The question here is simple: which pressure gives YScO3 (R-3c) a volume per atom of 12.28 Å³, to within 0.02 Å³? We answer it step by step with MACE-MPA-0 calculations in MACE. Only the following settings are available for the runs: 0, 1.5, 3, 4.5 and 6 GPa.

At 3 GPa, the first run comes out at 12.51 Å³. So far the value is too high. Since pressure lowers the volume per atom, the next setting to try is 4.5 GPa, which gives 12.40 Å³. A straight line through the last two runs reaches the target at about 6.1 GPa. The nearest setting available is 6 GPa, which gives 12.28 Å³. This lies within the tolerance, so the search is finished after three runs.